This entry follows a search among 10 crystals that contain germanium for a maximum lasting d-shell moment of 3.800 μB, to within 0.100 μB. Each candidate was calculated in turn with PBEsol+DMFT in w2dynamics. The geometries used here come from an earlier relaxation with r2SCAN, not with the method that produced the tabulated values. The DMFT results are for the paramagnetic state at 600 K.

The maximum instantaneous d-shell moment of each candidate is known from earlier calculations and listed below.

| candidate | structure | max. instantaneous moment of a d shell (μB) |
|---|---|---|
| HfTiSi3Ge | C2 | 1.621 |
| Ni5GeAs | P4/mmm | 0.996 |
| MnCoPtGe | F-43m | 3.852 |
| GaNi9Ge2 | P-3m1 | 1.010 |
| Co2SiGe3 | Pn-3m | 1.308 |
| PdGe | zinc blende | 0.778 |
| Ru2SiGe | P2_1 | 1.447 |
| Mn2CoGe | F-43m | 3.532 |
| NiIrGe2 | Pmc2_1 | 0.989 |
| TiTaSi3Ge | C2 | 1.625 |

Earlier results for crystals that contain germanium show that those with a larger maximum instantaneous d-shell moment mostly have a larger maximum lasting d-shell moment. This guides the choice of the next candidate. The first candidate is Ni5GeAs, whose maximum lasting d-shell moment comes out at 0.061 μB. Too low, so we looked for a larger maximum instantaneous d-shell moment. The choice is MnCoPtGe, whose maximum instantaneous d-shell moment is 3.852 μB, and the result is 3.733 μB. The calculation for MnCoPtGe gives 3.733 μB, which meets the target of 3.800 μB. In total the search used two runs.